The target is a band gap of 5.56 eV, within 0.20 eV. There are 13 crystals of space group C2/m that contain oxygen to choose from. Candidates are calculated one by one, using HSE06@PBE in GPAW. A separate method was used for the structures. They were relaxed with PBE first.

No calculation is needed for the mean atomic mass. It is known for every candidate, as listed.

```
candidate,mean atomic mass (u)
Ca2SnPbO6,50
Y4PClO4,49
In2Si2O7,36
NaLiCO3,15
Y2O3,45
LiPbIO,89
Al4GeO8,24
Sr2SnPbO6,60
Ge3SnO8,39
YAl3O6,27
Zn2AlGaIn2O8,42
Na5Li2AgO4,25
Ba2SnPbO6,70
```

For crystals of space group C2/m that contain oxygen, earlier results link two properties. When the mean atomic mass is higher, the band gap is mostly smaller. The search follows this trend.

Start with Y4PClO4. The calculation gives 1.53 eV. That is too low. So the next crystal should have a lower mean atomic mass. The choice is Al4GeO8, with a mean atomic mass of 24 u. It gives 5.54 eV. The search ends here. This crystal is the one sought.